The biaxial strain in the (0001) plane is varied until the minimum direct gap of Li3Sb (P6_3/mmc) equals 3.06 eV to within 0.01 eV. Each run is a calculation with PBE0@PBE in GPAW. The geometries were taken from an earlier relaxation carried out with PBEsol. Calculations are available only at the following settings: 0, +1.2, +2.4 and +3.6 %.

At +3.6 %, the starting point, the calculation returns 2.99 eV.

At the extreme setting used first, the computed value is too low. The remaining settings lie on a single side, and +2.4 % is taken next. It gives 3.06 eV. The result matches the target within the tolerance, and the workflow stops after two runs.